Choice of pressure for a target lattice parameter c in TlPbI2Br (Pmmm)

For TlPbI2Br (Pmmm), the lattice parameter c is to be brought to 8.3674 Å, within 0.0050 Å, by choice of pressure. Each run is a calculation with PBEsol in CP2K. Admissible settings: 0, 0.5, 1, 1.5 and 2 GPa. No intermediate values can be computed.

The search begins at 0 GPa, where the value is 8.4431 Å. The value so far is too high. Since pressure usually shortens the lattice parameters, the next run uses 0.5 GPa. It gives 8.4150 Å. Fitting a straight line to the last two runs gives roughly 1.35 GPa. The closest setting is 1.5 GPa, where the value is 8.3697 Å. This meets the target 8.3674 Å within the tolerance. The search ends, having taken three runs.